The target is a density of 4.63 g/cm³ for SeSI4 (Cmmm), with a tolerance of 0.03 g/cm³. The pressure is varied, and each setting is calculated with rev-vdW-DF2 in VASP. Only the values 0, 0.5, 1 and 2 GPa can be sampled in the calculations.

The search begins at 0 GPa, which gives 4.42 g/cm³. The last value was too low. It is known that pressure raises the density. This points to 1 GPa as the next setting. The run gave 4.72 g/cm³. A linear estimate from the last two runs puts the target near 0.70 GPa. The closest setting is 0.5 GPa. It gives 4.58 g/cm³. The search stops here with no result within the tolerance. The neighbouring settings 0.5 GPa and 1 GPa bracket the target of 4.63 g/cm³. The closer one is 0.5 GPa, at 4.58 g/cm³. A linear estimate between them puts the target at about 0.68 GPa.